The goal: among 9 crystals that contain sulfur, find a longitudinal speed of sound of 4.361 km/s. Within 0.080 km/s is fine. The longitudinal speed of sound comes from MACE-MPA-0, run in MACE 0.3.16, candidate by candidate. First, the volume per atom of each candidate. These come from earlier calculations.

```
candidate    structure  volume per atom (Å³)
BeCdSeS           P3m1                  21.5
Nb5Se3S             Cm                  18.5
Hf2Si2SO7           Cm                  12.6
Pt4Se3S5            Cm                  22.0
Cd2Sn4Se3S3       P2/m                  25.1
Cd4Hg2Te5S        P3m1                  35.3
CuInS2            Aem2                  21.9
CdPb2Se2S         Immm                  27.2
ScCdSbS            R3m                  30.9
```

Earlier results on crystals that contain sulfur tell us something. Volumes per atom and longitudinal speeds of sound mostly move in opposite directions there. A larger volume per atom points to a lower longitudinal speed of sound. That guides the search.

We start with Pt4Se3S5. Its longitudinal speed of sound comes out at 3.409 km/s.

Below target. Next is Hf2Si2SO7, whose volume per atom is smaller, at 12.6 Å³. We get 5.568 km/s.

Linear estimate: a volume per atom of about 17.9 Å³. Closest remaining: Nb5Se3S, at 18.5 Å³. Value: 5.120 km/s.

Too high. So next we want a larger volume per atom. That's CuInS2, at 21.9 Å³. It gives 4.353 km/s.

Good. This is the crystal we wanted.